### Finding the strain along [001] under uniaxial stress that gives BaF2 (fluorite) the volume per atom we want

For BaF2 (fluorite), we look for the strain along [001] under uniaxial stress that brings the volume per atom to 19.633 Å³, within 0.020 Å³. Each run uses WC in ABINIT 10.8.3. Here the calculations cover -2.4, -1.2, 0, +1.2 and +2.4 % and no other settings.

We begin with -1.2 %, which gives 19.536 Å³. Right now we are too low. Here the physics helps: stretching a crystal usually gives it more volume. That points us to +1.2 %, which gives 19.711 Å³. The linear estimate from the last two runs puts the target at about +0.1 %. So we go to 0 %, the nearest setting we have, which gives 19.625 Å³. This one lands close enough to 19.633 Å³, inside the tolerance, and the search ends.